### Finding the biaxial strain in the (001) plane that gives InCo2CuO4 (C2/m) a chosen volume per atom

For InCo2CuO4 (C2/m), which biaxial strain in the (001) plane gives a volume per atom of 11.505 Å³, within 0.020 Å³? We answer this with calculations in CP2K, using PBE. A run may be requested at -1, 0, +1 and +2 %, but not at any other setting.

A first calculation at +1 % yields 11.366 Å³.
The value so far is too low. Since stretching a crystal usually gives it more volume, the next setting to try is +2 %, which gives 11.501 Å³.
Since this is close enough to 11.505 Å³, the search ends at this point.